A worked example: setting the band gap of K2NaCl3 (I4/mmm) through the biaxial strain in the (001) plane

Here the aim is to adjust the biaxial strain in the (001) plane until the band gap of K2NaCl3 (I4/mmm) comes within 0.007 eV of 4.941 eV. Each run is a calculation with PBE in VASP 6.6.1. It should be kept in mind that runs are possible at -3, -2, -1 and 0 % and at no other settings.

At 0 %, the calculated value is 4.838 eV.

With the first run at an end of the range and its result too low, the remaining candidates lie on one side. −2 % is run next and gives 4.937 eV. Since this value is close enough to the target of 4.941 eV, the search is complete. It took two runs.